### Searching crystals of three elements for a given effective electron mass

The workflow calculates the effective electron mass of 14 crystals of three elements, one at a time. It stops when a result lies within 0.03 mₑ of 0.23 mₑ. The calculations use PBEsol in the unnamed code. The table below gives the known band gap of each candidate. The values are taken from earlier calculations.

```
candidate  structure  band gap (eV)
Ge2SnN4         Imma          0.725
AlGa7N8           Cm          2.137
Cs2TeCl6       Fm-3m          2.577
Al2BN3        P6_3mc          4.231
Zn5Te2Se3        R3m          0.498
LiInTe2        I-42d          1.468
Ca4Cl5F3          Pm          4.756
ZnBeS2           R3m          2.681
ScInN2          Pmmn          1.734
Ca6As3P         R-3m          0.869
Cd5PbS6         C2/m          0.323
CaMg2As2       P-3m1          1.150
Al5AsN4          I-4          1.762
Cs5RbO6         Imm2          1.724
```

Earlier results cover crystals of three elements. They show that a larger band gap mostly comes with a larger effective electron mass. The workflow uses this to pick candidates.

The first candidate is Ca6As3P. Its effective electron mass comes out as 0.56 mₑ.

The target is lower than this result. The next choice is Cd5PbS6, whose band gap is smaller, at 0.323 eV. It gives 0.24 mₑ.

Its result matches the target of 0.23 mₑ within the tolerance. This crystal is the one sought.